MnFe2 (Fmmm): finding the right biaxial strain in the (010) plane for a target in-plane stress

Looking for the biaxial strain in the (010) plane that puts the in-plane stress of MnFe2 (Fmmm) at −6.02 GPa to within 0.50 GPa, using PET-OMat-S calculations in UPET 0.3.1. The available settings are limited to -1.6, -0.8, +0.8 and +1.6 %, and the answer must be sought among these.

At +1.6 % the first run comes out at 4.52 GPa. +0.8 % is the next setting to try, since the current value is too high and more stretching needs more tensile stress. It comes out at 2.43 GPa. The linear estimate says about −2.43 %. We ran the nearest available setting, −1.6 %, and got −5.81 GPa. This falls within the tolerance of the target, and the search ends after three runs.